## Pressure needed for a given lattice parameter a in H4C9N2O (C2/m)

The question here is at which pressure the lattice parameter a of H4C9N2O (C2/m) reaches 9.8978 Å, within 0.0300 Å. It is answered with rVV10 calculations in the unnamed plane-wave code. Calculations for this entry are available only at 0, 2, 4 and 6 GPa.

A first calculation at 0 GPa returns 10.3153 Å.

Given that pressure usually shortens the lattice parameters, a result that is too high calls for a move toward 2 GPa. The run there gives 10.0876 Å.

A straight line through the last two runs reaches the target at about 3.7 GPa. The nearest available setting is 4 GPa, which gives 9.9188 Å.

This result lies within the tolerance, and the search ends.